Which of 8 crystals that contain oxygen has an effective electron mass of 0.382 mₑ, within 0.010 mₑ? To answer this, the effective electron mass is calculated for one candidate at a time with revPBE+D3(BJ) in VASP.

For each candidate, the band gap is known from earlier calculations and is given here.

| candidate | band gap (eV) |
|---|---|
| In2Ag3BiO6 (C2/m) | 1.8 |
| RbBiO2 (R-3m) | 0.9 |
| MgSnO2 (P2_1/m) | 1.6 |
| CaZn5O6 (P3m1) | 0.9 |
| AgBiO2 (R-3m) | 1.0 |
| LiBiO2 (R-3m) | 1.3 |
| KBiO2 (R-3m) | 1.0 |
| InAgO2 (R-3m) | 0.3 |

Earlier results for crystals that contain oxygen show that those with a larger band gap mostly have a larger effective electron mass, and this guides the choice.

The first candidate is KBiO2, with a calculated effective electron mass of 0.350 mₑ.

This is too low, so a crystal with a larger band gap comes next: LiBiO2, whose band gap is 1.3 eV. It gives 0.380 mₑ.

The result matches the target of 0.382 mₑ within the tolerance, so this is the crystal that was looked for.